This entry determines the pressure at which Ge2BiSb3Te8 (Cm) attains a mean nearest-neighbour distance of 2.9816 Å, within a tolerance of 0.0020 Å. The calculations use MACE-MPA-0 and were run in MACE. It should be understood that results can be obtained solely at 0, 1, 2, 3 and 4 GPa.

The search begins at 0 GPa, where the value obtained is 2.9848 Å. The next run uses 1 GPa and gives 2.9767 Å. This setting was chosen because the value so far was too high, and pressure usually brings the atoms closer together. Although the target of 2.9816 Å is enclosed by the results for 0 GPa and 1 GPa, two neighbouring settings, both miss the tolerance. The best available setting is therefore 0 GPa, with 2.9848 Å. By linear interpolation, the target would be reached at about 0.4 GPa.